# A crystal with a chosen effective electron mass from among crystals of three elements

This search covers 9 crystals of three elements and targets an effective electron mass of 0.242 mₑ within 0.020 mₑ. The effective electron mass is calculated for each candidate in turn, with WC in GPAW 26.7.0. Before the calculations, the structures were relaxed using rev-vdW-DF2. Earlier calculations give the minimum direct gap of each candidate, listed below.

```
candidate	minimum direct gap (eV)
CdPbO2 (P4/nmm)	1.6
ZnSnS2 (P-6m2)	1.3
Ge2SeS (P2_1/m)	1.0
MgGeO2 (P4/nmm)	0.9
GeSnCl4 (C2/m)	2.5
Sc2Ge2Se5 (P-3m1)	0.7
CdSnCl4 (C2/m)	3.1
SnPbCl4 (C2/m)	2.6
BaSnCl4 (R-3m)	3.7
```

Since earlier results for crystals of three elements mostly pair a larger minimum direct gap with a larger effective electron mass, we choose candidates accordingly.

The first candidate is CdSnCl4, with an effective electron mass of 0.643 mₑ.

The value is above the target. The next candidate should have a smaller minimum direct gap. ZnSnS2 has 1.3 eV, and it gives 0.862 mₑ.

The result for ZnSnS2 breaks the rule of thumb, a reminder that the minimum direct gap is not the only factor. The search continues. To bring the value down, the search moves to a smaller minimum direct gap and takes Sc2Ge2Se5 (0.7 eV), which gives 0.227 mₑ.

The search ends here, since this crystal is the one that matches 0.242 mₑ.